**Search of films that contain tin for a set value of ionisation energy**

Calculations with LDA in SIESTA 5.4.2 are used to find, among 10 films that contain tin, one whose ionisation energy is 4.721 eV within 0.080 eV. Candidates are taken one at a time.

The table below gives the band gap of each candidate, taken from earlier calculations.

\begin{tabular}{lrrr}
\hline
candidate & crystal structure & film & band gap (eV) \\
\hline
SnO2(100) & rutile & 4.8 Å & 1.5 \\
SiSn(100) & Pmma & 16.6 Å, H-capped & 0.6 \\
ZnSnN2(11-20) & R3m & 5.1 Å & 0.2 \\
Sr2TiSnO6(100) & I4/m & 11.1 Å & 2.7 \\
MgSnCS(11-20) & R3m & 5.7 Å & 0.2 \\
CdSnAs2(11-20) & R-3m & 4.0 Å & 1.0 \\
Zr2SnO6(010) & – & 8 Å, Sn at the surface & 1.6 \\
Ge2SnTe3(11-20) & – & 13 Å, Sn at the surface & 0.2 \\
Hf2Sn3O10(110) & – & 7 Å, Hf at the surface & 1.6 \\
GeSnTeSe(11-20) & R3m & 4.2 Å & 0.8 \\
\hline
\end{tabular}

Previous work on films that contain tin shows that a larger band gap usually goes with a higher ionisation energy. Within films that contain tin, this serves as a guide when choosing which candidate to calculate. Beginning with CdSnAs2(11-20), the result is 5.109 eV. The value is too high. A crystal with a smaller band gap is taken next, GeSnTeSe(11-20) (0.8 eV), and gives 4.837 eV. On a straight line through the two latest results, the target corresponds to a band gap of about 0.7 eV. Among the remaining candidates SiSn(100) is nearest, with 0.6 eV. Its value is 4.482 eV. The search was closed after three runs without a match. On the results so far and the rule guiding the search, the crystal sought should have a band gap between 0.6 eV and 0.8 eV, yet none of the untried candidates falls within that interval. The closest value found was that of GeSnTeSe(11-20), at 4.837 eV.